### Tuning the lattice parameter a of NbPbNO2 (P4/mmm) by varying the pressure

At which pressure does the lattice parameter a of NbPbNO2 (P4/mmm) come to 3.918 Å, within 0.006 Å? This is found out here by a series of calculations with LDA, carried out in Quantum ESPRESSO 7.5. For this question, the settings at which runs can be carried out are 0, 3, 6 and 12 GPa, and no others.

The search is started at 0 GPa, where 3.971 Å is obtained. So far the result is too high. It is known that pressure usually shortens the lattice parameters. Accordingly, 3 GPa is tried next, and 3.953 Å is obtained. From the last two runs, a straight line gives about 8.8 GPa for the target. The closest available setting, 6 GPa, is chosen, and 3.937 Å is found. The next setting is found with a straight line through the last two runs, which meets the target at about 9.6 GPa. At 12 GPa, the nearest setting available, a value of 3.907 Å is obtained. The target of 3.918 Å lies between the results for the neighbouring settings 6 GPa and 12 GPa, but neither result is within the tolerance. No setting meets the target. The closest is 12 GPa, with 3.907 Å. A straight line between the two results reaches the target at about 9.8 GPa.

All runs described above are listed in the table below, in the order in which they were made.

\begin{tabular}{lr}
\hline
pressure (GPa) & a (Å) \\
\hline
0 & 3.971 \\
3 & 3.953 \\
6 & 3.937 \\
12 & 3.907 \\
\hline
\end{tabular}